## Finding the pressure at which Si5Ge7 (Cm) reaches a given lattice parameter c

To find the pressure that gives Si5Ge7 (Cm) a lattice parameter c of 9.30 Å within 0.01 Å, I ran PET-OMAD-S calculations in UPET. The available settings for runs are 0, 1, 2 and 3 GPa, and no others.

The first setting is 3 GPa. The result is 9.27 Å. The value so far is too low. Since pressure usually shortens the lattice parameters, the next run was 2 GPa, which gave 9.30 Å. That is close enough to 9.30 Å, so no further runs are needed.